# Finding the biaxial strain in the (001) plane at which Sc3In2N5 (I4/mmm) reaches a target band gap

In this protocol the biaxial strain in the (001) plane is varied until the band gap of Sc3In2N5 (I4/mmm), calculated with PBE in Quantum ESPRESSO 7.5, matches 0.331 eV within 0.009 eV. Only the settings -3, -2, -1 and 0 % are admissible in the runs, which means that the search proceeds over these values alone.

We begin at 0 %, where the calculation yields 0.357 eV. The extreme setting used in the first run produced a value that was too high, which leaves only one side of the range open. The run with -1 % follows and gives 0.312 eV. The search ends without a setting that satisfies the tolerance. Settings -1 % and 0 % are neighbours and their results enclose the target of 0.331 eV, yet both miss it by more than allowed. Interpolating linearly between them places the target near -0.6 %, while the closest actual result, 0.312 eV, belongs to -1 %.